Which of 12 crystals of space group P-1 has a Young's modulus of 54 GPa, within 2 GPa? We calculate the Young's modulus for one candidate at a time, with PET-MAD-S 1.6+D3(BJ) in UPET 0.3.1. Earlier work gives us the formation energy for all candidates. The table collects them.

| candidate | formation energy (eV/atom) |
|---|---|
| HgH4C3I2N | -0.223 |
| H6Se4C13 | 0.206 |
| HgH4C3NF2 | -0.504 |
| Cd3Br2Cl4 | -1.360 |
| SnAs2H22C16Br6F2 | -0.277 |
| ZrHf3Se8 | -1.555 |
| Hg4Se3S | -0.247 |
| Bi6Te3Se4S2 | -0.366 |
| YScN2 | -2.123 |
| Re3S4Cl | -0.771 |
| HgH4C3NCl2 | -0.300 |
| HgH4C3Br2N | -0.269 |

Among crystals of space group P-1, a higher formation energy mostly goes with a lower Young's modulus, as earlier results show. This guides our next pick.

First we calculate HgH4C3I2N. We get 11 GPa.

Too low. HgH4C3NF2 has a lower formation energy, -0.504 eV/atom. Its result is 24 GPa.

We draw a straight line through the last two points. It predicts the target near a formation energy of -1.152 eV/atom. The closest remaining candidate is Cd3Br2Cl4 (-1.360 eV/atom). Its result is 28 GPa.

The result lies below the target. The next candidate needs a lower formation energy. We take ZrHf3Se8 (-1.555 eV/atom) and get 55 GPa.

That matches the target of 54 GPa, and we stop here after four runs.